# Tuning the formation energy of Pt2Ge (P-62m) by share of Ge replaced by Si

This search seeks the share of Ge replaced by Si for which Pt2Ge (P-62m) has a formation energy of -0.582 eV/atom, with a tolerance of 0.010 eV/atom. Each run is a PBEsol calculation performed in Quantum ESPRESSO 7.5. Calculations are available only at the following settings: 0, 33.3, 66.7 and 100 %.

The first run, at 0 %, gives -0.376 eV/atom.
The first run lay at the limit of the available settings, and its value is too high. Of the settings left, 66.7 % is taken next. The result is -0.578 eV/atom.
This value satisfies the tolerance, and the search therefore ends.